The aim is to find the strain along [111] under uniaxial stress at which the volume per atom of CdTe (zinc blende) reaches 34.157 Å³, within 0.010 Å³. This is determined by calculations with PBEsol in VASP. Calculations are available only at the following settings: -1, -0.5, 0, +0.5 and +1 %.

An initial calculation at −1 % yields 34.082 Å³. With the value too low, the relation that stretching a crystal usually gives it more volume determines the side on which to continue. The run at 0 % returns 34.222 Å³. Fitting a straight line to the two most recent runs gives an estimate of about −0.46 %. The nearest setting that can be used is −0.5 %, where the result is 34.152 Å³. The target is met at −0.5 %, where the value is 34.152 Å³. This concludes the search after three runs.